The aim is to identify, among 11 single layers, a crystal whose minimum direct gap is 0.55 eV to within 0.06 eV. Candidates are calculated one after another with r2SCAN+SOC using the unnamed plane-wave code. Earlier calculations give the following values of mean nearest-neighbour distance for the candidates.

| candidate | mean nearest-neighbour distance (Å) |
|---|---|
| PbF4 | 2.0345 |
| WMoTe4 | 2.7263 |
| ZrS2 | 2.5699 |
| WMoSe4 | 2.5300 |
| Bi2Te3 | 3.1148 |
| CrMoO6 | 1.6903 |
| GaInS2 | 2.4348 |
| WS2 | 2.4088 |
| WO2 | 2.0349 |
| Sn2AsPCl2 | 2.4055 |
| ZrHfSnSe6 | 2.6897 |

Earlier results for single layers show that those with a larger mean nearest-neighbour distance mostly have a smaller minimum direct gap. This guides the choice of the next candidate. WMoTe4 is taken first. Its minimum direct gap comes out as 0.92 eV. To bring the result down, a crystal with a larger mean nearest-neighbour distance is chosen, namely Bi2Te3 at 3.1148 Å, and it yields 0.52 eV. As the result falls within the tolerance, this crystal is the one the search was for.